Selecting one of the crystals of three elements by its effective hole mass

To find which of 12 crystals of three elements has an effective hole mass of 0.414 mₑ within 0.070 mₑ, candidates are calculated one at a time with r2SCAN in VASP. The candidates and their minimum direct gap, as found in earlier calculations, are as follows.

| candidate | minimum direct gap (eV) |
|---|---|
| NbRhSi (half-Heusler) | 1.068 |
| LaBiO3 (P-3m1) | 2.952 |
| ZrHf3O8 (Immm) | 4.300 |
| Zn5PbTe6 (P3m1) | 1.407 |
| TlBiS2 (R-3m) | 0.727 |
| LuGaO3 (P6_3/mmc) | 3.306 |
| Ge2SnO6 (C2/c) | 3.143 |
| SrCa2S3 (P-3m1) | 3.512 |
| Au3PS3 (R3c) | 2.161 |
| LaTlTe2 (R-3m) | 2.083 |
| Zn4Te3Se (P-4m2) | 1.613 |
| MgPbSe2 (I4/mcm) | 0.345 |

Earlier results for crystals of three elements show that those with a larger minimum direct gap mostly have a larger effective hole mass. This guides the choice of the next candidate. Starting with TlBiS2, the effective hole mass comes out at 0.241 mₑ. The value falls short of the target. Next is NbRhSi, which has a larger minimum direct gap (1.068 eV), and it gives 0.410 mₑ. This crystal is the one that was looked for, so the search ends after two runs.